We want to know at which biaxial strain in the (111) plane the phonon-limited electron mobility at 300 K normal to the strained plane of Li2S (antifluorite) comes to 141.11 cm²/(V s), allowing a deviation of 1.00 cm²/(V s). Calculations with PBEsol in Quantum ESPRESSO 7.5 give the answer. The mobility also draws on other calculations: HSE06 bands from VASP, and GGA electron–phonon couplings from Quantum ESPRESSO. The runs can only be made at the following settings: -2.4, -1.2, 0, +1.2 and +2.4 %.

The search begins with a run at 0 %, which gives 128.93 cm²/(V s).

This is too low, and a single run does not show which way to go. So a second run is made at +1.2 %. It gives 121.58 cm²/(V s).

Following a straight line through the last two points, the target should lie near −2.0 %. So the next run is at −2.4 %, the closest setting, and gives 144.09 cm²/(V s).

The target is bracketed by the runs at −2.4 % and 0 %. A run at −1.2 %, in between, gives 140.44 cm²/(V s).

That is close enough to 141.11 cm²/(V s), and no further runs are needed.